At what biaxial strain in the (010) plane is the minimum direct gap of GeSn3O8 (Pmmm) equal to 2.297 eV, within 0.020 eV? We answer with mBJ runs in VASP 6.6.1. All crystal structures had first been relaxed with r2SCAN. Only the settings -1, -0.5, 0, +0.5 and +1 % can be used for runs.

We begin at 0 % and obtain 2.491 eV. The value is above the target, but one point gives no direction. A second run at -1 % gives 2.692 eV.

Drawing a straight line through the last two points puts the target near +0.97 %. We run the nearest setting, +1 %, and get 2.290 eV. Close enough to 2.297 eV, within the tolerance. Done.